Of 11 crystals of three elements, one is sought whose band gap is 1.183 eV, within 0.200 eV. Runs use DD-r2SCANH in the unnamed plane-wave code, one candidate after another. The structures had been relaxed beforehand with HSE06. The table lists the mean atomic mass of each candidate, which is already known.

```
candidate,structure,mean atomic mass (u)
Pb2TeSe,Pmmm,155
Zn2HgS3,P1,71
LuBiO4,I4_1/a,75
Sc2InN3,C2/c,41
AgGaS2,I-42d,60
LaTaO4,Pbca,64
Zn2HgSe3,P1,95
Pb2TeSe,P4/mmm,155
AgGaS2,P3m1,60
Sc2AlN3,C2/c,26
BaSrO4,Cmmm,48
```

Among crystals of three elements, a higher mean atomic mass has mostly gone with a smaller band gap in earlier results. The search uses this as a guide, within crystals of three elements.

For Pb2TeSe (Pmmm), the first candidate, the band gap is 0.781 eV.

Since the value is too low, Zn2HgSe3 is chosen for its lower mean atomic mass of 95 u. Its result is 1.104 eV.

Zn2HgSe3 gives 1.104 eV, close enough to 1.183 eV, after two runs in all.